Task: which of 12 crystals of space group P-3m1 has an elastic constant C13 of 52 GPa, within 5 GPa? We calculate the elastic constant C13 with PET-OMat-S in UPET, one candidate at a time.

Here is the mean nearest-neighbour distance for each candidate, taken from earlier calculations.

```
candidate    mean nearest-neighbour distance (Å)
Ni3RuSi2                                    2.37
TaV5Si2C4                                   2.14
MnFeSe2                                     2.50
NbMnBi2                                     2.86
Ni2RuSi6                                    2.37
ZnFeTe2                                     2.65
TiCrN2                                      2.08
GaAuSe2                                     2.74
Hf2TiCrN4                                   2.20
Mn3HgTe4                                    2.88
MnCo2RuSi2                                  2.42
CuAu2Pt3Sn6                                 2.73
```

We use a trend from earlier results. In crystals of space group P-3m1, a larger mean nearest-neighbour distance usually comes with a lower elastic constant C13.

The search begins with Hf2TiCrN4, which gives 159 GPa. This is too high. So we pick a crystal with a larger mean nearest-neighbour distance: GaAuSe2, with 2.74 Å. It gives 61 GPa. The value is above the target. So the next crystal should have a larger mean nearest-neighbour distance. NbMnBi2 has 2.86 Å, and it gives 51 GPa. This value is close enough to 52 GPa. We have found our crystal.